The aim is to find the shear strain between [100] and [001] at which the mean nearest-neighbour distance of TiNbPb2O6 (P4/mmm) reaches 2.1540 Å, within 0.0004 Å. Calculations with PET-OMat-S in UPET 0.3.1 are used to answer this. Calculations are available only at 0, +1.5, +3 and +4.5 %, so the question can be answered only for these settings.

For the first run, at 0 %, the value obtained is 2.1601 Å. Because the opening run at the extreme end of the range already produced a value above the target, the search could move in one direction only. At +3 % the result was 2.1541 Å. That value is acceptable, and the search is complete.